One at a time, 15 crystals of three elements are calculated with BEEF-vdW in VASP until one has an effective electron mass of 0.64 mₑ, within 0.06 mₑ. Each candidate has a known band gap from earlier calculations. They are as follows.

| candidate | structure | band gap (eV) |
|---|---|---|
| NaBeBi | P6_3/mmc | 0.7 |
| LuNbO4 | I4_1/a | 3.8 |
| LuGaO3 | cubic perovskite | 3.2 |
| ScAuO2 | R-3m | 1.8 |
| LuBiO4 | I4_1/a | 0.6 |
| HfSiS4 | I4_1/amd | 1.7 |
| Sr2PbO4 | I4/mmm | 1.2 |
| Y2Si2S7 | C2/m | 1.5 |
| Zr3HfO8 | P1 | 3.8 |
| Al5Sb2As3 | Imm2 | 0.9 |
| ZnCN2 | R-3m | 2.1 |
| Y2Si2Se7 | C2/m | 0.5 |
| ZnSnO3 | R3c | 1.1 |
| ZrHf3O8 | P1 | 4.0 |
| Zn2TeSe | I-42d | 1.0 |

Earlier results suggest a rule for crystals of three elements. Those with a larger band gap mostly show a larger effective electron mass, and the next candidate is picked accordingly.

1. HfSiS4 is calculated first and gives 0.35 mₑ.
2. Below the target, so the search moves to a larger band gap. ZnCN2, with 2.1 eV, gives 0.63 mₑ.

The crystal matches the target of 0.64 mₑ, so no further crystals need checking.